Question: at which pressure does the lattice parameter a of Zr3HfSe8 (P-4m2) reach 4.5341 Å, within 0.0010 Å? We answer this with LDA calculations in the unnamed code. Runs are only possible at 0, 0.5, 1, 1.5 and 2 GPa.

Run 1 is at 0 GPa and gives 4.5482 Å.
The last result is too high. The relevant physics is that pressure usually shortens the lattice parameters. 1 GPa lies on the side this suggests. Its result is 4.5338 Å.
This matches 4.5341 Å within the tolerance. No further runs are needed.
If exactly 4.5341 Å is needed, interpolation points to about 0.979 GPa.